**Locating a crystal with a given volume per atom among crystals that contain bismuth**

Using VASP with OFR2, we calculate the volume per atom of 10 crystals that contain bismuth, one at a time, looking for a value of 30.4 Å³ within 0.8 Å³.

The table below lists the mean atomic mass of each candidate, which is already known.

| candidate | structure | mean atomic mass (u) |
|---|---|---|
| NiBiO3 | R-3c | 63 |
| In4BiSb3 | I4mm | 129 |
| InBi | P4/nmm | 162 |
| NiBiO3 | Imma | 63 |
| Bi2SO2 | I4/mmm | 96 |
| Bi2TeO2 | I4/mmm | 116 |
| MgSn2Bi2 | R-3m | 136 |
| In4Bi3Sb | I4mm | 151 |
| BiTe | rock salt | 168 |
| In2BiSb | P4mm | 140 |

In earlier results for crystals that contain bismuth, crystals with a higher mean atomic mass have usually had a larger volume per atom. The search makes use of this trend.

For BiTe, the first candidate, the calculated volume per atom is 32.7 Å³. The result is above the target, so we move to a crystal with a lower mean atomic mass. We choose InBi (162 u), which gives 29.9 Å³. That matches the target of 30.4 Å³ within the tolerance, and the search is complete after two runs.